Matching a target minimum direct gap within films with (001) faces that contain iodine

Question: which of the 9 films with (001) faces that contain iodine reaches a minimum direct gap of 3.44 eV, within 0.10 eV? It is answered by calculating one candidate at a time with PBEsol in VASP.

Known mean nearest-neighbour distances of the candidates, from earlier calculations, are listed below.

| candidate | crystal structure | film | mean nearest-neighbour distance (Å) |
|---|---|---|---|
| Li3Cu2I5(001) | – | 15 Å, Cu at the surface | 2.7470 |
| CaI2(001) | Pnnm | 11.4 Å | 3.0305 |
| Cd2P3I(001) | C2/c | 3.7 Å | 2.4279 |
| PtI2(001) | P2_1/c | 6.7 Å | 2.6065 |
| Na2Li3I5(001) | – | 15 Å, Na at the surface | 2.9475 |
| KI(001) | rock salt | 14.0 Å | 3.4855 |
| Li3Ag2I5(001) | – | 15 Å, Ag at the surface | 2.9247 |
| NaIO4(001) | I4_1/a | 8.8 Å | 1.9021 |
| LiI(001) | – | 15 Å, Li at the surface | 2.8775 |

For films with (001) faces that contain iodine, earlier results suggest that a larger mean nearest-neighbour distance mostly comes with a larger minimum direct gap. The candidates are picked with this in mind.

1. Starting with Li3Ag2I5(001), the result is 2.43 eV.
2. Since the value is too low, the search moves to a larger mean nearest-neighbour distance. The choice is CaI2(001) (3.0305 Å), which gives 3.44 eV.

That matches the target of 3.44 eV, and the search stops after two runs.